Of 9 crystals of space group P31m, the aim was to identify one with an effective electron mass of 0.321 mₑ, to within 0.010 mₑ. The effective electron mass was obtained with PBE in VASP 6.6.1, candidate by candidate. The band gap of each candidate was already known from earlier calculations and is listed below.

```
candidate      band gap (eV)
AlGa2In3N6               0.5
Tl3As5O9                 3.0
Al3In3Sb2As3P            0.3
AlGa2B3P3N3              0.7
Al6AsP5                  1.9
ScAl2Ga3As6              0.7
Al5GaAs3P3               1.3
Al5InSb6                 0.8
CaZn5O6                  1.2
```

Previous results for crystals of space group P31m indicated that the band gap and the effective electron mass mostly rose together, with a larger band gap usually meaning a larger effective electron mass. This informed the selection.

The search began with CaZn5O6, which gave 0.207 mₑ.

To bring the value up, the search moved to a larger band gap: Al6AsP5, with 1.9 eV, gave 0.326 mₑ.

The search therefore ended with this crystal, which came within the tolerance of the target.